At what biaxial strain in the (11-20) plane does the minimum optical phonon frequency of InSb (wurtzite) come to 30.4 cm⁻¹, within 1.0 cm⁻¹? To answer this, we ran calculations with PBE in VASP 6.6.1 at a sequence of settings. The calculations could only be carried out at 0, +1, +2 and +3 %, so the answer has to be read from these settings.

We began at 0 % and obtained 24.9 cm⁻¹. Since the first result was too low and had come from a setting at the edge of the range, every remaining candidate lay on a single side of it. The search moved to +1 %, and this run gave 26.7 cm⁻¹. A straight line through the last two runs reaches the target at about +3.1 %. The nearest available setting is +3 %, and the run there gave 33.4 cm⁻¹. Drawing a straight line through the two most recent results puts the target near +2.1 %. We therefore chose +2 %, which is as close as the settings allow, and found 32.5 cm⁻¹. With the neighbouring settings +1 % and +2 % bracketing the target of 30.4 cm⁻¹ but neither result within the tolerance, the search concluded without success. Of the two, +2 % came nearest, at 32.5 cm⁻¹. Linear interpolation between them gives an estimate of about +1.6 %.